Tuning the lattice parameter a of MgSiP2 (I-42d) by share of P replaced by As

Using the unnamed code with PBEsol, runs at several values of the share of P replaced by As are made until the lattice parameter a of MgSiP2 (I-42d) is within 0.010 Å of 5.826 Å. Runs are available only at the following settings: 0, 25, 50, 75 and 100 %.

A first run at 100 % yields 5.932 Å. Since the first value, taken at one end of the available settings, was too high, the remaining candidates all lie on a single side. Next comes 50 %, and it gives 5.829 Å. This is close enough to 5.826 Å, so no further runs are needed.